Goal: find which of 11 crystals of space group Cm that contain oxygen has a density of 4.6 g/cm³, within 0.1 g/cm³. The density is calculated for one candidate at a time with PBEsol in VASP.

The mean atomic mass is already known for every candidate and is listed below.

| candidate | mean atomic mass (u) |
|---|---|
| Si8N8O3 | 20.2 |
| K8Ta5Nb3O24 | 47.0 |
| KTaO3 | 53.6 |
| MgZn3O4 | 35.6 |
| Mg3Zn5O8 | 33.0 |
| SnO2 | 50.2 |
| BaTiO3 | 46.6 |
| Ta3Au2AsO13 | 64.2 |
| SnO | 67.4 |
| NaLaMnMoO6 | 40.9 |
| Al3GaO6 | 24.7 |

In crystals of space group Cm that contain oxygen, mean atomic mass is a useful guide, since earlier results mostly pair a higher mean atomic mass with a higher density.

The search begins with K8Ta5Nb3O24, whose density is 6.1 g/cm³. That is too high, so the next candidate should have a lower mean atomic mass: Mg3Zn5O8, with 33.0 u, which gives 4.6 g/cm³. The search ends here, with this crystal as the answer.